For GaInSb2 (P3m1), the aim is a mean nearest-neighbour distance of 2.7358 Å, within 0.0020 Å. The question is what biaxial strain in the (0001) plane gets there, and PBE+D3 calculations in VASP 6.6.1 answer it. Runs are possible at -2, -1, 0, +1 and +2 %, and at no other settings.

A first calculation is made at 0 %. It returns 2.7239 Å.

It is well established that stretching a crystal usually moves its atoms apart. Given that the current value is too low, +2 % is the natural next choice, and it yields 2.7460 Å.

The last two points, joined by a straight line, suggest about +1.1 %. Taking the nearest setting, +1 %, the result is 2.7348 Å.

That meets the target within the tolerance, so no further runs are needed.